The question here: at what strain along [11-20] under uniaxial stress does the transverse strain of SiC (P6_3mc) reach -0.138 %, within 0.030 %? We answer it with MACE-MPA-0+D3(BJ) calculations in MACE 0.3.16. Only the settings -1.5, -0.75, +0.75 and +1.5 % can actually be computed here.

A first run at -0.75 % comes out at 0.142 %. So far the result is too high. We know that a crystal that is stretched in one direction usually shrinks across it. That points us to +1.5 %, and this run gives -0.288 %.

The last two runs, joined by a straight line, point to roughly +0.72 %. We take +0.75 %, the nearest option, which gives -0.143 %. This is within the tolerance, and no further runs are needed.

Putting it all together, the runs appear below in the sequence they were carried out.

| strain (%) | transverse strain (%) |
|---|---|
| -0.75 | 0.142 |
| 1.5 | -0.288 |
| 0.75 | -0.143 |